# Finding the biaxial strain in the (0001) plane that gives ZrHfN2 (P-6m2) a set mean nearest-neighbour distance

We want the biaxial strain in the (0001) plane at which the mean nearest-neighbour distance of ZrHfN2 (P-6m2) reaches 2.300 Å, within 0.001 Å. PBE calculations in Quantum ESPRESSO answer this. Our data set gives results at 0, +0.8, +1.6 and +2.4 % only.

The search starts at 0 %, with a result of 2.281 Å.

Our current result is too low. Because stretching a crystal usually moves its atoms apart, we choose +1.6 % next. That run gives 2.299 Å.

That is close enough to 2.300 Å, and we stop here after two runs.